Step by step: matching a target density among crystals that contain antimony

Which of these 17 crystals that contain antimony has a density of 3.67 g/cm³, to within 0.10 g/cm³? To find out, we calculate the density for one candidate at a time, using PBE+D3(BJ) in GPAW 26.7.0. Before we start, it helps to look at the known mean atomic mass of each candidate, listed below.

| candidate | structure | mean atomic mass (u) |
|---|---|---|
| TaSbCl8 | Cmmm | 58.63 |
| Sb2IBrO2 | P4mm | 80.39 |
| BiSb3Te5Se | Cm | 129.12 |
| Sb3AsSe3 | R3m | 96.73 |
| BSb | zinc blende | 66.28 |
| VSbS4 | P-6m2 | 50.16 |
| CuSbPI | P3m1 | 85.80 |
| Sb3AsTe5Se | Cm | 115.72 |
| InSb3Te5Se | Pm | 119.71 |
| In2BiSb | P4mm | 140.09 |
| Al3InBi2Sb2 | Fmm2 | 107.16 |
| NbSbAs2I2 | P-6m2 | 103.05 |
| Ca2Sb2Te5 | P-3m1 | 106.85 |
| Sb8Se3S | P3m1 | 103.59 |
| In3SbP2 | I-4m2 | 88.03 |
| SbI3Cl7F | P1 | 64.13 |
| GeSnSb4Te8 | Cm | 121.37 |

When we choose among the candidates, a pattern from earlier results helps. In crystals that contain antimony, those with a higher mean atomic mass mostly also have a higher density.

We begin the search with BSb. The result is 6.23 g/cm³. To bring the value down, a crystal with a lower mean atomic mass is needed. TaSbCl8, with a mean atomic mass of 58.63 u, gives 3.61 g/cm³. Because this result is within the tolerance, this crystal is the one we were looking for.